## Finding the pressure that gives Ge5PbC2 (P3m1) the wanted lattice parameter a

This entry searches for the pressure at which the lattice parameter a of Ge5PbC2 (P3m1) is 3.5248 Å, allowing 0.0020 Å. rev-vdW-DF2 calculations in VASP 6.6.1 supply the values. The calculations can be set up at 0, 0.5, 1 and 1.5 GPa, and at no other settings.

I start at 0 GPa, which gives 3.5369 Å.

So far the result is too high. It is known that pressure usually shortens the lattice parameters. That points to 1 GPa as the next setting, and it gives 3.5196 Å.

A linear estimate from the last two points puts the target near 0.70 GPa. I run at 0.5 GPa, the closest setting, and get 3.5282 Å.

The available settings do not allow a result within the tolerance of the target. The two neighbours 0.5 GPa and 1 GPa bracket the target of 3.5248 Å, but both miss it. The better of them is 0.5 GPa, with 3.5282 Å. Drawing a straight line between their results, the target is reached at about 0.70 GPa.